# Choice of share of Ga replaced by Al for a required density in GaP (wurtzite)

For GaP (wurtzite), which share of Ga replaced by Al gives a density of 2.633 g/cm³ within 0.080 g/cm³? Calculations with MACE-MPA-0 in MACE answer this. We can run at 0, 33.3, 66.7, 83.3 and 100 % and at no other setting.

First run, at 0 %: 3.983 g/cm³. Run one was made at an extreme setting and came out too high. That leaves settings on one side only. 33.3 % is next, with a result of 3.425 g/cm³. A linear estimate puts the target near 81 %. The run at 83.3 %, the nearest available, gives 2.592 g/cm³. The run at 83.3 % gives 2.592 g/cm³. This is within tolerance. Done in three runs.

The table gives every run described above, in order of execution.

```
share replaced (%)  density (g/cm³)
0                             3.983
33.3                          3.425
83.3                          2.592
```